**Target entropy at 298 K search in crystals that contain silicon**

Among 15 crystals that contain silicon, we look for an entropy at 298 K of 29.8 J/(K·mol of atoms), to within 0.9 J/(K·mol of atoms), running r2SCAN in VASP 6.6.1 for one candidate after another.

Listed below is the volume per atom for each candidate, taken from earlier calculations.

<table>
<tr><th>candidate</th><th>structure</th><th>volume per atom (Å³)</th></tr>
<tr><td>PdPtSi</td><td>half-Heusler</td><td>15.4</td></tr>
<tr><td>MgSiAsP</td><td>I2_12_12_1</td><td>22.0</td></tr>
<tr><td>Si3GeC4</td><td>P-43m</td><td>10.7</td></tr>
<tr><td>SrSi2</td><td>P4_332</td><td>23.3</td></tr>
<tr><td>SiC</td><td>zinc blende</td><td>10.3</td></tr>
<tr><td>TiSi3O8</td><td>Pmmm</td><td>8.5</td></tr>
<tr><td>SiC</td><td>wurtzite</td><td>10.3</td></tr>
<tr><td>HfPtSi</td><td>Pnma</td><td>16.0</td></tr>
<tr><td>HfSi2SnO8</td><td>Cmmm</td><td>10.0</td></tr>
<tr><td>FeSi</td><td>CsCl type</td><td>10.2</td></tr>
<tr><td>Cu2HgSiS4</td><td>I-42m</td><td>19.2</td></tr>
<tr><td>SiGe</td><td>Pmma</td><td>21.4</td></tr>
<tr><td>TiSi</td><td>Cmcm</td><td>14.8</td></tr>
<tr><td>NbPtSi</td><td>Pnma</td><td>15.2</td></tr>
<tr><td>SiGe</td><td>P-6m2</td><td>21.3</td></tr>
</table>

Among crystals that contain silicon, earlier results show that a larger volume per atom mostly goes with a higher entropy at 298 K, and the choice follows this. First up: MgSiAsP, with an entropy at 298 K of 25.0 J/(K·mol of atoms). Below target, so the search moves to a larger volume per atom: SrSi2 at 23.3 Å³ gives 30.0 J/(K·mol of atoms). That matches the target of 29.8 J/(K·mol of atoms), so this is the crystal the search was looking for. Total: two runs.